Take CuAg5Sn2 (Pmm2). We change its biaxial strain in the (100) plane until the volume per atom is 17.027 Å³, within 0.020 Å³. The calculations are PET-OMAD-S, done in UPET 0.3.1. The catch is that runs exist for -3, -2, -1 and 0 % and for nothing in between.

We start at −1 %. The result is 17.295 Å³.

The value came out too high. What we know is that stretching a crystal usually gives it more volume. So −3 % is the sensible next step. It gives 17.032 Å³.

So −3 % is our answer. Its value of 17.032 Å³ lies within the tolerance. That took two runs.